**Screening crystals that contain beryllium by maximum zone-centre phonon frequency without LO shift**

We search 8 crystals that contain beryllium for a maximum zone-centre phonon frequency without LO shift of 532.60 cm⁻¹, within 3.00 cm⁻¹, calculating one candidate at a time with PBE in VASP. We already know the bulk modulus of each candidate from previous calculations. The values are as follows.

| candidate | structure | bulk modulus (GPa) |
|---|---|---|
| MgBeSe2 | P6_3mc | 55.23 |
| MgBe3O4 | I-42m | 179.38 |
| BeS | wurtzite | 92.39 |
| BeCdSi2P4 | I-4 | 83.15 |
| BeSe | wurtzite | 74.92 |
| Zn2BeSeS2 | P3m1 | 69.98 |
| LiBeBi | P6_3/mmc | 33.58 |
| Be2TeS | P-4m2 | 70.29 |

Among crystals that contain beryllium, a higher bulk modulus mostly goes with a higher maximum zone-centre phonon frequency without LO shift, according to earlier results. This guides our next pick.

1. The first candidate is BeSe. It gives 547.43 cm⁻¹.
2. That is too high, so we turn to a crystal with a lower bulk modulus: Zn2BeSeS2, with 69.98 GPa. It gives 568.89 cm⁻¹.
3. The value for Zn2BeSeS2 departs from the target, against expectation. We keep in mind that the bulk modulus is only a guide, and go on. We need a lower value, so we choose MgBeSe2, with a lower bulk modulus of 55.23 GPa. Its result is 533.54 cm⁻¹.

With this crystal the search is complete after three runs, since it is the one we are looking for.